Which biaxial strain in the (001) plane gives Y2GeO5 (C2/c) the mean nearest-neighbour distance we want

The question is at which biaxial strain in the (001) plane the mean nearest-neighbour distance of Y2GeO5 (C2/c) reaches 1.9376 Å, within 0.0007 Å. I answered it with PBE calculations in VASP. The runs are limited to -1.6, -0.8, 0, +0.8 and +1.6 %.

Starting at 0 %, I got 1.9327 Å. Right now the value is too low. Since stretching a crystal usually moves its atoms apart, I moved to +0.8 %. The value there is 1.9362 Å. The change went the right way but fell short. Going on to +1.6 % gives 1.9396 Å. The target of 1.9376 Å lies between the results for +0.8 % and +1.6 %. These two are neighbouring settings. Neither result is within the tolerance. The closer one is +0.8 %, with 1.9362 Å. A straight line between the two results would reach the target at about +1.13 %.

For reference, this is the full list of runs in order.

\begin{tabular}{lr}
\hline
strain (\%) & mean nearest-neighbour distance (Å) \\
\hline
0 & 1.9327 \\
0.8 & 1.9362 \\
1.6 & 1.9396 \\
\hline
\end{tabular}